# A search among crystals that contain tin for a chosen minimum direct gap

This search aimed to find, among 12 crystals that contain tin, one whose minimum direct gap came within 0.100 eV of 0.648 eV. Each candidate was calculated in turn with LDA using SIESTA 5.4.2. The crystal structures had been relaxed with r2SCAN before these calculations were made. Each candidate's mean atomic mass was available in advance and is shown in the table below.

| candidate | mean atomic mass (u) |
|---|---|
| Ge2SnN4 (R3m) | 45.71 |
| WSnO5 (C2) | 54.65 |
| Sr3HfSn2O9 (P4/mmm) | 54.85 |
| Mg2GeSnO4 (Cm) | 37.99 |
| GeSnSeS (R3m) | 75.59 |
| Si5SnC6 (C2) | 27.60 |
| Si5Sn (Imm2) | 43.19 |
| SnS2 (Fd-3m) | 60.94 |
| Ba2CaSn3O9 (P-3m1) | 54.32 |
| Mg2SnF6 (P-62m) | 31.26 |
| Zn2SnF6 (P-62m) | 40.38 |
| SnS (Pnma) | 75.38 |

For crystals that contain tin, a higher mean atomic mass had mostly coincided with a smaller minimum direct gap in earlier results, so candidates were selected with this in mind.

1. The first candidate was Mg2SnF6, whose minimum direct gap came out as 4.137 eV.
2. The value exceeded the target, and SnS, whose mean atomic mass of 75.38 u was higher, was calculated next. It gave 1.156 eV.
3. A linear estimate from the last two results put the target near a mean atomic mass of 82.90 u. The closest remaining candidate was GeSnSeS (75.59 u), which gave 0.394 eV.

No candidate was found to meet the requirement. From the computed values and the search rule, the mean atomic mass of the wanted crystal was expected to lie between 75.38 u and 75.59 u. None of the candidates not yet calculated fell there. The best result remained 0.394 eV, obtained for GeSnSeS, after three runs in total.